I look for a formation energy of -0.3743 eV/atom, within 0.0300 eV/atom, among 11 crystals that contain aluminium. Each candidate is calculated separately with PBEsol in VASP. Known mean nearest-neighbour distances of the candidates, from earlier calculations:

| candidate | mean nearest-neighbour distance (Å) |
|---|---|
| NbAl12 (Im-3) | 2.75 |
| ScAl3GaInN6 (Cm) | 1.93 |
| AlGaB4N6 (Pm) | 1.59 |
| Al2Si (P6_222) | 2.72 |
| Ti2TaAl5 (P4/mmm) | 2.76 |
| AlCuPd2 (Heusler) | 2.59 |
| HfTiAl4C5 (R3m) | 2.05 |
| Al5Mo (R32) | 2.71 |
| Al2Ga3InN6 (R3) | 1.93 |
| AlCdAgHgTe4 (I-4) | 2.70 |
| Al3InSb2As2 (Pm) | 2.54 |

For crystals that contain aluminium, I know from earlier results that the formation energy is mostly higher when the mean nearest-neighbour distance is larger. I pick candidates accordingly.

The first calculation, for Al3InSb2As2, gives -0.2099 eV/atom.

Too high. Moving to a smaller mean nearest-neighbour distance, the next choice is HfTiAl4C5 (2.05 Å), which yields -0.3805 eV/atom.

This crystal fits, which ends the search.